## Exercise: setting the mean nearest-neighbour distance of CuAg (P2_1/m) by changing the strain along [001] under uniaxial stress

At which strain along [001] under uniaxial stress does the mean nearest-neighbour distance of CuAg (P2_1/m) reach 2.630 Å, within 0.001 Å? We answer this with MACE-MPA-0 calculations in MACE 0.3.16. The settings you can choose from are -1.5, -0.75, 0, +0.75 and +1.5 %, and nothing in between can be run.

Starting at 0 %, we obtain 2.619 Å. So far the value is too low. Since stretching a crystal usually moves its atoms apart, the next run uses +0.75 %, which gives 2.624 Å. The linear estimate from the last two runs is about +1.65 %. Of the available settings, +1.5 % is nearest. It gives 2.630 Å. The result is within the tolerance, and the search is finished after three runs.